# W (bcc): pressure required for a given density

The question was at which pressure the density of W (bcc) would be 20.014 g/cm³, with a tolerance of 0.040 g/cm³. It was answered by runs with EAM in LAMMPS. Only the settings 0, 5, 10 and 15 GPa were open to calculation.

The search began at 0 GPa, where the calculation gave 19.721 g/cm³. The value so far was too low. Since pressure raises the density, the next run used 10 GPa, which gave 20.328 g/cm³. A linear estimate from the last two runs gave about 4.8 GPa, and the calculation was therefore made at 5 GPa, the nearest setting, yielding 20.031 g/cm³. With this value inside the tolerance, the search was complete after three runs.